At which strain along [11-20] under uniaxial stress does LaAl2B (P6_222) have a transverse strain of 0.3 %, to within 0.1 %? We address this with PBE calculations in VASP. Runs were possible only at the settings -2, -1, +1 and +2 %.

Run one is at −2 %, with a result of 0.8 %. The result so far is too high. It is known that a crystal that is stretched in one direction usually shrinks across it. The next run therefore uses +1 %. It gives −0.3 %. Fitting a straight line to the last two runs points to about −0.6 %. We take −1 % as the nearest option. The result is 0.3 %. This is close enough to the target value of 0.3 %. The search therefore ends.